### Selecting among crystals that contain indium by their minimum optical phonon frequency

Using LDA in VASP, we went through 12 crystals that contain indium one candidate at a time, looking for one with a minimum optical phonon frequency of 150.0 cm⁻¹, within 5.0 cm⁻¹. Earlier calculations give the bulk modulus for every candidate, as summarised in the following table.

```json
[
  {"candidate": "YScInN3", "structure": "P3m1", "bulk modulus (GPa)": 197.88},
  {"candidate": "YInAg2Se4", "structure": "I-4", "bulk modulus (GPa)": 58.15},
  {"candidate": "In2Ni3Au", "structure": "P6/mmm", "bulk modulus (GPa)": 141.29},
  {"candidate": "AlInBiP", "structure": "Pm", "bulk modulus (GPa)": 56.16},
  {"candidate": "ScInO3", "structure": "R3c", "bulk modulus (GPa)": 189.44},
  {"candidate": "Ga2InAs2N", "structure": "P3m1", "bulk modulus (GPa)": 79.08},
  {"candidate": "In2Cd", "structure": "antifluorite", "bulk modulus (GPa)": 49.37},
  {"candidate": "Ga2InSb3", "structure": "Imm2", "bulk modulus (GPa)": 52.21},
  {"candidate": "NaInF4", "structure": "R-3m", "bulk modulus (GPa)": 76.99},
  {"candidate": "InBN2", "structure": "P-4m2", "bulk modulus (GPa)": 232.57},
  {"candidate": "InAgSe2", "structure": "P-4m2", "bulk modulus (GPa)": 60.87},
  {"candidate": "GaInN2", "structure": "P-4m2", "bulk modulus (GPa)": 170.25}
]
```

We are guided by earlier results for crystals that contain indium, in which a higher bulk modulus mostly came with a higher minimum optical phonon frequency.

1. First in line is Ga2InAs2N. Its minimum optical phonon frequency is 38.7 cm⁻¹.
2. To bring the result up, we pick a crystal with a higher bulk modulus, namely ScInO3 (189.44 GPa), and obtain 146.4 cm⁻¹.

That result lies within the tolerance, which makes this crystal the one sought. The search took two runs in total.